The task is to find the pressure at which the lattice parameter a of HfSnS4 (P-4m2) reaches 4.333 Å, within 0.003 Å. Calculations with MACE-MPA-0 in MACE answer this. Calculations are available only at 0, 1.5, 3 and 6 GPa.

The starting point is 0 GPa. There the value is 4.349 Å. A result that is too high calls for a change of setting. The change is chosen because pressure usually shortens the lattice parameters. 3 GPa is taken next. It yields 4.316 Å. A linear estimate gives about 1.5 GPa. The run is made at 1.5 GPa, as close as the settings allow. The result is 4.332 Å. The target of 4.333 Å is reached within the tolerance. The search ends after three runs.

Below, each run appears as one row. The rows follow the order in which the runs were made.

```
pressure (GPa)  a (Å)
0               4.349
3               4.316
1.5             4.332
```